Using r2SCAN in VASP 6.6.1, we calculate the effective electron mass of 12 crystals that contain gallium one after the other until one reaches 0.11 mₑ within 0.01 mₑ. A relaxation with PBE precedes these calculations and fixes the crystal structures.

The table below lists the band gap for every candidate, taken from earlier calculations.

\begin{tabular}{lrr}
\hline
candidate & structure & band gap (eV) \\
\hline
Al3Ga4InN8 & Cm & 2.16 \\
YGa2N3 & P3m1 & 1.77 \\
NbGaO4 & Cmmm & 1.98 \\
Al2Ga2As3N & C2 & 0.73 \\
Al2GaSb2As & P3m1 & 0.45 \\
GaInP2 & P3m1 & 0.96 \\
YScGa2N4 & Cm & 1.70 \\
AlGaInP3 & P3m1 & 1.40 \\
Ga2O3 & C2/m & 2.60 \\
Ga3AlAs4 & Amm2 & 0.84 \\
Al5Ga2InN8 & P-42m & 2.87 \\
AlGa5N6 & P31m & 2.52 \\
\hline
\end{tabular}

Among crystals that contain gallium, a larger band gap mostly goes with a larger effective electron mass, as earlier results show. The search uses this relation to choose its candidates.

We begin with Al3Ga4InN8, which gives 0.21 mₑ.

Since the result exceeds the target, the next candidate has a smaller band gap. We take YScGa2N4 (1.70 eV) and find 0.20 mₑ.

Too high a value calls for a smaller band gap. With 1.40 eV, AlGaInP3 fits, and its calculation yields 0.14 mₑ.

A straight line through the last two results puts the target at a band gap of about 1.25 eV. Among the remaining candidates, GaInP2 comes nearest (0.96 eV), and it gives 0.11 mₑ.

The result meets the target of 0.11 mₑ, so this crystal is the one sought.